The aim here is to find, among 8 crystals that contain caesium, one with a band gap of 4.73 eV to within 0.20 eV. Each candidate is calculated in turn using HSE06 in Quantum ESPRESSO. The structures used here come from a prior relaxation with PBE. The mean atomic mass is already known for each candidate and is listed below.

```
candidate       structure  mean atomic mass (u)
Cs2S         antifluorite                    99
Cs2Na2SiO4            P-1                    45
Cs2S3              Cmc2_1                    72
Cs2Li2SiO4            P-1                    41
CsLuS2O8             C2/m                    42
CsKBr2               R-3m                    83
CsClO4              F-43m                    39
Cs2NaLiSiO4            P1                    43
```

The choice is guided by earlier results for crystals that contain caesium: those whose mean atomic mass is higher mostly have a band gap that is smaller.

The search opens with Cs2Li2SiO4, and its band gap is 5.30 eV. Too high, so a higher mean atomic mass is called for. The next choice is Cs2NaLiSiO4, at 43 u, and it yields 4.75 eV. This is the crystal we were looking for, so the search stops here.